The aim is to identify, among 12 crystals of space group F-43m, a crystal whose density is 11.0 g/cm³ within 0.3 g/cm³. Candidates are calculated sequentially with r2SCAN, using the unnamed code.

The table below gives the known mean atomic mass of every candidate.

| candidate | mean atomic mass (u) |
|---|---|
| LiCoNiGe | 49 |
| Si7SnC8 | 26 |
| Ga8SbP7 | 56 |
| TiNbAlMo | 66 |
| Li2PtSb | 83 |
| BaLaAgTeO6 | 61 |
| BaCaInRuO6 | 49 |
| MgZnIn4O8 | 48 |
| TiAlCuRh | 60 |
| Cu4PdSn | 80 |
| Fe2PtSi | 84 |
| AgAu2Pd | 152 |

Among crystals of space group F-43m, a higher mean atomic mass has in earlier results mostly gone with a higher density, and the choice is made accordingly.

The first candidate is Li2PtSb, with a calculated density of 8.8 g/cm³. As the result lies below the target, Fe2PtSi is chosen next for its higher mean atomic mass of 84 u. It yields 10.9 g/cm³. This meets the target within the tolerance, and the crystal sought is thus identified.